### How the lattice parameter a of Ta2O5 (Pmmn) depends on share of Ta replaced by V: status of the search

This part concerns Ta2O5 (Pmmn). Using HISS+SOC calculations in the unnamed plane-wave code, I search for the share of Ta replaced by V at which its lattice parameter a is 3.8089 Å, give or take 0.0030 Å. Runs are possible only at 0, 6.25, 12.5 and 25 %, so the answer has to come from these settings.

I started at 25 %, which gives 3.7692 Å. First run: extreme setting, value too low. Remaining settings lie on one side. Run at 6.25 % gives 3.8100 Å. Since this is within the tolerance, no further runs were needed. The runs, interpolated, give about 6.76 % as the setting for exactly 3.8089 Å.